Picking from films with (111) faces a crystal with the right surface energy

I looked for one of 9 films with (111) faces with a surface energy of 1.766 J/m² within 0.050 J/m², calculating the candidates one by one with CHGNet 0.3.0 in the chgnet package.

From earlier calculations, the mean nearest-neighbour distance of each candidate is as follows:

| candidate | crystal structure | film | mean nearest-neighbour distance (Å) |
|---|---|---|---|
| FeNi3(111) | Cu3Au type | 8.1 Å | 2.47 |
| W(111) | bcc | 7.4 Å | 2.63 |
| Ni(111) | fcc | 6.0 Å | 2.46 |
| Fe3Ni(111) | Cu3Au type | 4.1 Å | 2.52 |
| FePd3(111) | Cu3Au type | 8.8 Å | 2.61 |
| Ti(111) | fcc | 4.7 Å | 2.77 |
| Au(111) | fcc | 16.8 Å | 2.91 |
| Tb3Al(111) | Cu3Au type | 5.5 Å | 3.17 |
| ScPt3(111) | Cu3Au type | 9.2 Å | 2.78 |

I chose candidates with one trend in mind: in earlier results for films with (111) faces, those with a larger mean nearest-neighbour distance tend to have a lower surface energy. The search began with ScPt3(111), giving 0.951 J/m². Since the result is below the target, I picked Fe3Ni(111), whose mean nearest-neighbour distance is smaller, at 2.52 Å. It came out at 1.187 J/m². Too low, so I moved to a crystal with a smaller mean nearest-neighbour distance, namely Ni(111) (2.46 Å), which gave 1.770 J/m². This crystal fits the target, so no further candidates needed checking.